This brief records a search among 14 crystals of space group R3m for a minimum optical phonon frequency of 41 cm⁻¹ (tolerance 5 cm⁻¹). Each candidate is calculated in turn with the unnamed plane-wave code at the PBEsol level. Previous calculations give the following mean nearest-neighbour distances for the candidates.

| candidate | mean nearest-neighbour distance (Å) |
|---|---|
| AlGaCO | 1.930 |
| MgGaInSe4 | 2.530 |
| MgGaInS4 | 2.432 |
| TiVC | 2.029 |
| Al4SbAs2P | 2.451 |
| Si5Ge4C | 2.243 |
| ZrHfWMo3 | 2.809 |
| MgO | 1.977 |
| MgGaInO4 | 1.987 |
| Al2Ga3Sb5 | 2.651 |
| Y2GaInN4 | 2.306 |
| GaIn4P5 | 2.485 |
| Al5In2Sb2As5 | 2.531 |
| InPbAsSe | 2.721 |

For crystals of space group R3m, previous results indicate that the minimum optical phonon frequency is mostly lower where the mean nearest-neighbour distance is larger. The choice of candidates is guided accordingly.

1. The first candidate is Al4SbAs2P, with a minimum optical phonon frequency of 47 cm⁻¹.
2. The value lies above the target. Moving to a larger mean nearest-neighbour distance, the next choice is MgGaInSe4 (mean nearest-neighbour distance: 2.530 Å), with the result 31 cm⁻¹.
3. On a linear estimate from the last two results, a mean nearest-neighbour distance of roughly 2.481 Å is required. The nearest remaining candidate is GaIn4P5, at 2.485 Å, which yields 39 cm⁻¹.

With this result inside the tolerance, the crystal is identified and the search stops.